# A crystal with the wanted surface energy among films with (11-20) faces

The question was which of these 13 films with (11-20) faces has a surface energy of 1.125 J/m², give or take 0.050 J/m². I ran the candidates one by one with EAM in LAMMPS. These are the mean nearest-neighbour distances from earlier calculations, one per candidate.

| candidate | crystal structure | film | mean nearest-neighbour distance (Å) |
|---|---|---|---|
| ZrTi2(11-20) | P-6m2 | 7.0 Å | 2.84 |
| Ag3Pd(11-20) | P-6m2 | 8.4 Å | 2.74 |
| TiAlCu(11-20) | P3m1 | 5.6 Å | 2.63 |
| Al3Ag(11-20) | P-6m2 | 10.1 Å | 2.77 |
| WMo6(11-20) | R-3 | 11.7 Å | 2.69 |
| AgAu(11-20) | R-3m | 7.2 Å | 2.75 |
| CoNiPd(11-20) | P3m1 | 6.5 Å | 2.49 |
| CoAg(11-20) | WC type | 8.0 Å | 2.54 |
| Ni2Cu5(11-20) | R-3m | 5.1 Å | 2.50 |
| Ti2TaW3(11-20) | P3m1 | 4.5 Å | 2.75 |
| PdPt(11-20) | R-3m | 6.9 Å | 2.64 |
| Cu3Au(11-20) | R-3m | 4.0 Å | 2.50 |
| Ag(11-20) | hcp | 7.2 Å | 2.82 |

The choice follows a trend seen for films with (11-20) faces: where the mean nearest-neighbour distance is larger, the surface energy is mostly lower. The first candidate was Ni2Cu5(11-20). Its surface energy came out at 2.497 J/m². That is too high, so I picked a crystal with a larger mean nearest-neighbour distance: Ag(11-20), at 2.82 Å. It gave 1.010 J/m². A straight line through the last two results puts the target at a mean nearest-neighbour distance of about 2.80 Å. Of those left, Al3Ag(11-20) comes nearest, at 2.77 Å. It gave 1.081 J/m². This one fits, so I stopped here.